**Search for a specified band gap among crystals of space group C2/m that contain germanium**

Which of 13 crystals of space group C2/m that contain germanium has a band gap of 0.5 eV, to within 0.1 eV? To answer this, the band gap is calculated for individual candidates in turn, using PBE in the unnamed code.

The table below lists the mean nearest-neighbour distance of each candidate, as known from earlier calculations.

```json
[
  {"candidate": "GeSn3O8", "mean nearest-neighbour distance (Å)": 1.9889},
  {"candidate": "GeSnTe2", "mean nearest-neighbour distance (Å)": 3.0462},
  {"candidate": "Si3Ge2", "mean nearest-neighbour distance (Å)": 2.3895},
  {"candidate": "NbMnGe4", "mean nearest-neighbour distance (Å)": 2.6696},
  {"candidate": "Ti2SiGe", "mean nearest-neighbour distance (Å)": 2.6178},
  {"candidate": "Ge3Bi2Te3Se3", "mean nearest-neighbour distance (Å)": 2.8695},
  {"candidate": "Ge3Sb2Te3Se3", "mean nearest-neighbour distance (Å)": 2.8492},
  {"candidate": "Ge3Sn", "mean nearest-neighbour distance (Å)": 2.5437},
  {"candidate": "CaLaAg4Ge4", "mean nearest-neighbour distance (Å)": 2.7147},
  {"candidate": "Si3GeO8", "mean nearest-neighbour distance (Å)": 1.7867},
  {"candidate": "Ge2SnTe3", "mean nearest-neighbour distance (Å)": 3.0258},
  {"candidate": "Ti3GeO8", "mean nearest-neighbour distance (Å)": 1.9346},
  {"candidate": "Hf3GeO8", "mean nearest-neighbour distance (Å)": 1.9991}
]
```

Among crystals of space group C2/m that contain germanium, a larger mean nearest-neighbour distance has in earlier results mostly gone with a smaller band gap. The choice of candidates is guided accordingly.

The initial candidate is CaLaAg4Ge4, which gives 0.0 eV.

The result lies below the target, so Ge3Sn is taken next because of its smaller mean nearest-neighbour distance of 2.5437 Å. It gives 0.0 eV.

Since the result falls short of the target, the next candidate should have a smaller mean nearest-neighbour distance. This is Si3Ge2 (2.3895 Å), which gives 0.5 eV.

This crystal matches the target of 0.5 eV within the tolerance. The search ends after three runs.